A screen of crystals of space group R-3c for a chosen shear modulus

Among 12 crystals of space group R-3c, the workflow searches for one with a shear modulus of 40.90 GPa within 3.00 GPa. The shear modulus is obtained from MACE-MPA-0 calculations in MACE, one candidate at a time.

The table below lists the mean nearest-neighbour distance of each candidate, taken from earlier calculations.

```
candidate  mean nearest-neighbour distance (Å)
TlBO3                                    1.569
AlInSe3                                  2.581
AlInS3                                   2.434
TaCu5                                    2.587
AlInO3                                   1.962
GaBO3                                    1.514
MgOsO3                                   1.972
TaCuO3                                   2.021
ZnCS3                                    1.875
LuScO3                                   2.027
Al2O3                                    1.873
Cs6I4O                                   3.280
```

In earlier results for crystals of space group R-3c, the shear modulus mostly falls as the mean nearest-neighbour distance rises, so that a larger mean nearest-neighbour distance goes with a lower shear modulus. The candidates are chosen accordingly.

The search begins with Al2O3, which gives 143.81 GPa.

Because the value is too high, the search turns to Cs6I4O, which has a larger mean nearest-neighbour distance (3.280 Å). The calculation gives 5.09 GPa.

Since the value is too low, a candidate with a smaller mean nearest-neighbour distance is chosen next. This is TaCu5, whose mean nearest-neighbour distance is 2.587 Å, and its result is 41.53 GPa.

This crystal is the one that was looked for, so the search ends here.